Using PBE in VASP 6.6.1, I look for the biaxial strain in the (001) plane at which MgZn2CdO4 (Pm) reaches a volume per atom of 13.514 Å³, within 0.020 Å³. The settings I can compute are limited to -1.6, -0.8, 0, +0.8 and +1.6 %.

At +1.6 %, the result is 13.608 Å³. So far the result is too high. Because stretching a crystal usually gives it more volume, the next run used 0 %. It gives 13.409 Å³.

The linear estimate from the last two runs is about +0.84 %. I run the closest setting, +0.8 %, and get 13.508 Å³. The value is close enough to 13.514 Å³, so I end the search after three runs.